For Cd3Hg2Te4Se (I-4m2) I wanted the share of Hg replaced by Zn at which the density reaches 5.87 g/cm³, within 0.04 g/cm³. I searched for it with SevenNet-0 calculations in SevenNet 0.13.0. Runs can be done at 0, 25, 50, 75 and 100 % and at no other setting.

My first run was at 0 %. It gave 6.25 g/cm³. Starting from the extreme setting gave a result above the target, so there was only one direction left to go. I moved to 25 %, and the result was 6.07 g/cm³. A straight line through the last two runs reaches the target at about 53 %. The nearest setting available is 50 %, and it gave 5.87 g/cm³. Since this lies within the tolerance, no further runs were needed. The search took three runs in total.